Which strain along [001] under uniaxial stress gives W3MoSe2S6 (Cm) a transverse strain of −0.14 %, within 0.03 %? Calculations with PBE+D3(BJ), carried out in VASP 6.6.1, settle this. No settings other than -1.6, -0.8, +0.8 and +1.6 % can be run.

Starting at −0.8 %, the calculation returns 0.14 %. Because a crystal that is stretched in one direction usually shrinks across it, the search can respond to a value that is too high in a definite way. It continues with +0.8 %. That run gives −0.13 %. With this value the target is reached within the tolerance. The search is complete.